Searching crystals that contain arsenic for a given band gap

Target: a band gap of 0.63 eV, within 0.06 eV. Candidates: 8 crystals that contain arsenic. Each is calculated in turn with r2SCAN+D3(BJ), using the unnamed code. The geometries come from a prior relaxation with r2SCAN.

Each candidate's mean atomic mass, known in advance, is given below.

```
candidate,structure,mean atomic mass (u)
Ga3In3Sb2As2P2,Pmm2,84.1
Zn2CuAs2O8,P-1,36.3
Al6As3P2N,Cm,38.6
Ga3In3Sb2As2P2,Pmn2_1,84.1
AlIn3AsP3,Cm,67.4
Al4Ga2As3P2N,Cm,45.7
Ta2Nb3As5,C2/m,101.5
Ga3InSb2As2,P3m1,89.7
```

The choice uses a trend from earlier results for crystals that contain arsenic: where the mean atomic mass is higher, the band gap is mostly smaller.

The search starts with Ga3In3Sb2As2P2 (Pmm2), which gives 0.18 eV. The result is below the target. A lower mean atomic mass is needed, so Al4Ga2As3P2N (45.7 u) comes next and gives 0.36 eV. To raise the result, the next crystal has a lower mean atomic mass: Zn2CuAs2O8, 36.3 u, giving 1.60 eV. Drawing a straight line through the last two results gives a mean atomic mass of about 43.7 u. The closest remaining crystal is Al6As3P2N, at 38.6 u, with 0.74 eV. All four runs are done, and none gives the wanted crystal. By the search rule and the results, its mean atomic mass should be between 38.6 u and 45.7 u, but no untried candidate falls there. The closest result was 0.74 eV, for Al6As3P2N.